**Entropy at 298 K of SiC (zinc blende) as a function of share of Si replaced by Ge, and where it meets the target**

We want to know at which share of Si replaced by Ge the entropy at 298 K of SiC (zinc blende) comes to 8.1 J/(K·mol of atoms), give or take 0.3 J/(K·mol of atoms). The calculations were done with r2SCAN in VASP 6.6.1. I should say that runs are possible at 0, 25, 50, 75 and 100 % and at nothing in between.

The first run was at 25 %, with a result of 9.5 J/(K·mol of atoms). This is above the target, but a single run doesn't show which way to move. A second run at 75 % gave 12.5 J/(K·mol of atoms).

A linear estimate from the last two runs gives about 2 %. The next run was therefore at 0 %, the nearest available setting, with a result of 8.0 J/(K·mol of atoms). This result is close enough to 8.1 J/(K·mol of atoms), so no further runs are needed. The search took three runs in total.